Finding a crystal with a set surface energy among films with (0001) faces

We searched 12 films with (0001) faces for a surface energy of 2.44 J/m² within 0.10 J/m², running PET-MAD-S 1.6+D3(BJ) in UPET 0.3.1 on one candidate at a time. Each candidate's mean nearest-neighbour distance, taken from earlier calculations, is given in the table.

```
candidate     crystal structure    film  mean nearest-neighbour distance (Å)
Ga2O3(0001)                R-3c   6.7 Å                                 1.86
WSi2(0001)               P6_222  11.0 Å                                 2.51
LuF3(0001)                P-3c1  10.3 Å                                 2.23
Si3N4(0001)              P6_3/m   7.3 Å                                 1.67
AlGaO3(0001)                R-3  13.3 Å                                 1.85
In2S3(0001)                R-3c   5.8 Å                                 2.45
Rh2O3(0001)                R-3c   6.9 Å                                 1.96
B6P(0001)                  R-3m   7.9 Å                                 1.72
MoSn2(0001)              P6_222   4.9 Å                                 2.80
Al2O3(0001)                R-3c   6.5 Å                                 1.78
Sc2O3(0001)               P-3m1   5.5 Å                                 2.11
Ge3N4(0001)              P6_3/m   6.2 Å                                 1.77
```

In earlier results for films with (0001) faces, the surface energy was mostly lower when the mean nearest-neighbour distance was larger. The candidates were chosen with this in mind.

The search began with LuF3(0001), at 0.77 J/m².

To bring the value up, we picked Si3N4(0001), with a smaller mean nearest-neighbour distance of 1.67 Å, and obtained 3.24 J/m².

The linear estimate pointed to a mean nearest-neighbour distance of about 1.85 Å. Among the remaining candidates, AlGaO3(0001) was nearest with 1.85 Å, and it gave 1.46 J/m².

Following a straight line through the last two points to a mean nearest-neighbour distance of about 1.75 Å, we chose Ge3N4(0001) (1.77 Å). The result was 2.37 J/m².

With this result the crystal was identified, and the search was complete.